**Finding the pressure at which Li4ZnCd3As4 (P-43m) reaches a given band gap**

Calculations with PBE in Quantum ESPRESSO are used to find the pressure that brings the band gap of Li4ZnCd3As4 (P-43m) to 0.37 eV, within 0.02 eV. Calculations are available only at the following settings: 0, 2, 4 and 6 GPa.

The search begins at 0 GPa, with a result of 0.00 eV. A value that is too low at an extreme setting leaves one direction open. The search moves to 4 GPa, which gives 0.27 eV. The last two runs, joined by a straight line, meet the target at about 5.5 GPa. The run at 6 GPa, the nearest available, gives 0.38 eV. With this value inside the tolerance, the search is complete after three runs.